### A target Debye temperature among crystals of space group Pnma

This search runs through 13 crystals of space group Pnma one by one. It stops at a Debye temperature of 134.9 K, within 20.0 K. All calculations use PBEsol in VASP.

Earlier calculations supply the volume per atom for each candidate. The table below gives them.

```json
[
  {"candidate": "TiB", "volume per atom (Å³)": 10.40},
  {"candidate": "CaH2", "volume per atom (Å³)": 11.42},
  {"candidate": "TlAgSe", "volume per atom (Å³)": 23.40},
  {"candidate": "AgAsS", "volume per atom (Å³)": 22.70},
  {"candidate": "LiScO2", "volume per atom (Å³)": 11.53},
  {"candidate": "TaPtSi", "volume per atom (Å³)": 14.92},
  {"candidate": "AlInTe2", "volume per atom (Å³)": 30.35},
  {"candidate": "ScPdSi", "volume per atom (Å³)": 16.12},
  {"candidate": "NbPtSi", "volume per atom (Å³)": 14.97},
  {"candidate": "LaSi", "volume per atom (Å³)": 24.76},
  {"candidate": "HfFeSi", "volume per atom (Å³)": 14.11},
  {"candidate": "SrH2", "volume per atom (Å³)": 14.29},
  {"candidate": "CoAs", "volume per atom (Å³)": 12.87}
]
```

Among crystals of space group Pnma, a larger volume per atom mostly goes with a lower Debye temperature. Earlier results show this. The choice of candidate follows it.

Candidate one is LaSi. Result: 312.0 K.

Too high. AlInTe2, with a larger volume per atom of 30.35 Å³, comes next. It yields 154.6 K.

This crystal fits the requirement. No further candidates are needed.